### Tuning the density of NbW2CN2 (Cm) by biaxial strain in the (001) plane

To find the biaxial strain in the (001) plane at which NbW2CN2 (Cm) had a density of 13.374 g/cm³, within 0.020 g/cm³, a series of rev-vdW-DF2 calculations was run in CP2K. Runs were possible at -0.75, 0, +0.75 and +1.5 % and at no intermediate or further settings.

Starting at 0 %, the first result was 13.251 g/cm³.

Because stretching a crystal usually lowers its density, and the value obtained so far was too low, the appropriate next setting was -0.75 %. It gave 13.384 g/cm³.

The search was therefore finished, having reached 13.374 g/cm³ within the tolerance.